The target was a change in volume per atom of 1.07 %, within 0.03 %. The candidates were 8 silicon-doped crystals that contain oxygen. I calculated one at a time, with LDA in VASP. Earlier calculations give the distance to the site's neighbours for each candidate:

```
candidate   crystal structure                      defect  mean distance to neighbours (Å)
ScAl2GaO6                  R3  Si-doped, cell of 40 atoms                           1.8416
Mg2NbAlO6                  R3  Si-doped, cell of 40 atoms                           1.8177
GaIn3O6                    R3  Si-doped, cell of 40 atoms                           1.8366
Mg2AlGa3O8               Imm2  Si-doped, cell of 28 atoms                           1.8241
Al3GaO6                    R3  Si-doped, cell of 40 atoms                           1.8165
GaInO3               P6_3/mmc  Si-doped, cell of 30 atoms                           1.8457
AlInO3                    R3c  Si-doped, cell of 40 atoms                           1.8209
Ga3InO6                    R3  Si-doped, cell of 40 atoms                           1.8380
```

The choice follows a trend seen for silicon-doped crystals that contain oxygen: where the distance to the site's neighbours is larger, the change in volume per atom is mostly smaller.

First up was Si-doped GaInO3. The result was -2.72 %. The result was below the target. So I went to a smaller distance to the site's neighbours and chose Si-doped Al3GaO6 (1.8165 Å). That gave 1.07 %. That matches 1.07 % within the tolerance. This is the one. It took two runs.